The goal was to find, among 9 crystals that contain zinc, a crystal with a band gap of 1.021 eV, give or take 0.090 eV. Candidates were calculated one by one with LAK in VASP. All crystal structures had been relaxed beforehand using HSE06. The table gives the mean atomic mass of each candidate, known in advance.

```
candidate    structure  mean atomic mass (u)
ZnS                R3m                  48.7
ZnS        zinc blende                  48.7
ZnCdSn2O6           R3                  51.1
ZnGeAs2          I-42d                  72.0
ZnAlNO          Pmc2_1                  30.6
ZnO           wurtzite                  40.7
ZnGeP2           I-42d                  50.0
ZnGeSb2          I-42d                  95.4
ZnS           wurtzite                  48.7
```

Among crystals that contain zinc, a higher mean atomic mass had mostly gone together with a smaller band gap in earlier results. The search made use of this.

The search began with ZnS (zinc blende), which gave 3.107 eV. Too high, and the search moved to a higher mean atomic mass, choosing ZnGeSb2 (95.4 u), which gave 0.341 eV. That was too low, so the next candidate had a lower mean atomic mass: ZnGeAs2, with 72.0 u. It gave 0.959 eV. The calculation for ZnGeAs2 gave 0.959 eV, within the tolerance, so the search ended there after three runs.